Task: find the biaxial strain in the (0001) plane at which the volume per atom of PbSb2Te4 (R-3m) reaches 32.229 Å³ within 0.080 Å³, using LDA calculations in CP2K 2026.2. The search is restricted to the settings 0, +1.5, +3 and +4.5 %.

A first run at 0 % yields 31.578 Å³. The current value is too low. As stretching a crystal usually gives it more volume, +1.5 % is the setting to try next. It gives 32.005 Å³. Going on in the same direction, the run at +4.5 % gives 32.838 Å³. Drawing a straight line through the last two results gives roughly +2.3 %. The closest setting, +3 %, yields 32.428 Å³. No setting meets the tolerance. +1.5 % and +3 % are neighbours whose results bracket 32.229 Å³, and the closer one is +3 % (32.428 Å³). Linear interpolation puts the target near +2.3 %.

In order, the runs were as follows.

```
strain (%)  volume per atom (Å³)
0                         31.578
1.5                       32.005
4.5                       32.838
3                         32.428
```